Using r2SCAN+rVV10 in VASP, runs at several settings of the share of Sc replaced by Y are made until the Debye temperature of ScN (rock salt) lies within 10 K of 922 K. Calculations are available only at 0, 25, 50, 75 and 100 %.

A first calculation at 25 % gives 817 K. This falls short of the target. A second run at 50 % is needed to find the direction, and it gives 739 K. The last step went in the wrong direction, so the next run is at 0 %, on the other side. It gives 919 K. The target value 922 K is reached within the tolerance, which ends the search.